### Isotropic strain as a control parameter for the pressure of HfO2 (fluorite)

For HfO2 (fluorite), the isotropic strain required to bring the pressure to -6.80 GPa, within 1.00 GPa, was established by a series of r2SCAN calculations with the unnamed plane-wave code. The available settings are restricted to -1.98, -1.37, -0.69 and +0.81 %.

At -1.37 %, a value of 12.22 GPa was obtained.

The value obtained so far was too high. Since compressing the lattice raises the pressure, the search moved to +0.81 %, which gave -6.24 GPa.

This result agrees with the target within the tolerance, so that no further runs were required.